# Which value of the strain along [001] under uniaxial stress brings LaMnGe (P4/nmm) to the wanted transverse strain

I wanted to find the strain along [001] under uniaxial stress at which LaMnGe (P4/nmm) has a transverse strain of −0.510 % (tolerance 0.050 %), so I ran VASP with PBEsol at several settings. Any run I do has to be at one of -2, -1, +1 and +2 %, as no other settings are possible.

I started at +2 % and got −0.607 %.
The value so far was too low. Since a crystal that is stretched in one direction usually shrinks across it, I knew which side to go to, and the next run at +1 % gave −0.335 %.
I could not find a setting within the tolerance. The target, −0.510 %, lies between what I got for +1 % and for +2 %, which are next to each other in the list. +2 % is closer, with −0.607 %, and linear interpolation suggests the target would be reached near +1.6 %.